The aim is to find, among 11 crystals of four elements, one with a mean nearest-neighbour distance of 3.0656 Å, within 0.0400 Å. Candidates are calculated one at a time with PET-OMAD-S in UPET. Below, the known mean atomic mass is given for each candidate.

```json
[
  {"candidate": "Ga7InAs3P5", "structure": "Cm", "mean atomic mass (u)": 61.4},
  {"candidate": "SnPb3Te3Se", "structure": "P4/mmm", "mean atomic mass (u)": 150.3},
  {"candidate": "Si5Ge3PbC3", "structure": "P3m1", "mean atomic mass (u)": 50.1},
  {"candidate": "Y3Sc2InAs6", "structure": "P3m1", "mean atomic mass (u)": 76.7},
  {"candidate": "AlGa2In3P6", "structure": "P31m", "mean atomic mass (u)": 58.1},
  {"candidate": "Zn2Cd3HgS6", "structure": "Cm", "mean atomic mass (u)": 71.7},
  {"candidate": "Zr2HfTi2N5", "structure": "R-3m", "mean atomic mass (u)": 52.7},
  {"candidate": "Sr3Ca3Zn2Au2", "structure": "Amm2", "mean atomic mass (u)": 90.8},
  {"candidate": "BaLi3GaTe4", "structure": "P-43m", "mean atomic mass (u)": 82.0},
  {"candidate": "AlB4Sb3As2", "structure": "Imm2", "mean atomic mass (u)": 58.5},
  {"candidate": "Si4GePbN8", "structure": "R3m", "mean atomic mass (u)": 36.0}
]
```

In earlier results for crystals of four elements, crystals with a higher mean atomic mass mostly show a larger mean nearest-neighbour distance, and the candidates are chosen accordingly.

The search begins with Si5Ge3PbC3, which gives 2.0730 Å. Since the result is too low, SnPb3Te3Se is chosen for its higher mean atomic mass (150.3 u). It gives 3.1041 Å. That value lies within the tolerance, and the search among crystals ends here after two runs.